**Searching among crystals that contain cadmium for a given band gap**

We search 13 crystals that contain cadmium for a band gap of 1.368 eV, within 0.080 eV, calculating one candidate at a time with r2SCAN in VASP 6.6.1.

The table below gives the mean atomic mass of each candidate, which is already known.

```
candidate             mean atomic mass (u)
SrCaCd4Sb4 (C2/m)                      106
Cd2Hg2Te3Se (Pmmm)                     136
MgCd6Hg5Te6S6 (P31m)                   111
YCd3 (Fm-3m)                           107
CdSnF6 (R-3)                            43
ZnGa2In2CdO8 (Pm)                       48
KCdHCO3 (P-6m2)                         30
CdAg3 (Cu3Au type)                     109
ZnCd4Se2S3 (Imm2)                       77
CaCdGe (P-62m)                          75
Cd2SeS (I2_12_12_1)                     84
Zn4CdTe4Se (R-3m)                       96
MgCd2SnS4 (P3m1)                        62
```

Within crystals that contain cadmium, those with a higher mean atomic mass have in earlier results mostly shown a smaller band gap, so the mean atomic mass serves as a guide when choosing among the candidates. For the first candidate, Zn4CdTe4Se, the calculation gives 0.000 eV. That is too low, so the next candidate should have a lower mean atomic mass: MgCd2SnS4, with 62 u, which gives 1.272 eV. On a straight line through the last two points, the target corresponds to a mean atomic mass of about 59 u. We therefore take ZnGa2In2CdO8, whose mean atomic mass of 48 u is the closest left, and obtain 1.411 eV. This is the crystal we were looking for, so the search ends here after three runs.